At what biaxial strain in the (001) plane does the density of K2Hf2O5 (Pnna) reach 6.56 g/cm³, to within 0.01 g/cm³? We answer this with calculations using PBEsol in VASP. The setting cannot be varied freely here, because results can be obtained at -2.25, -1.5, -0.75 and 0 % and at no other values.

The first run, at −0.75 %, gives 6.47 g/cm³. So far the value is too low. Since stretching a crystal usually lowers its density, the next setting should lie on the side that corrects this, and we therefore try −1.5 %, which gives 6.52 g/cm³. From a linear estimate through the last two runs, the target should lie near −2.10 %. The closest setting on offer is −2.25 %, which gives 6.56 g/cm³. The result is within the tolerance of the target, so we stop here, having made three runs.

To close the exercise, the table below summarizes each run in the sequence in which it was made.

```
strain (%),density (g/cm³)
-0.75,6.47
-1.5,6.52
-2.25,6.56
```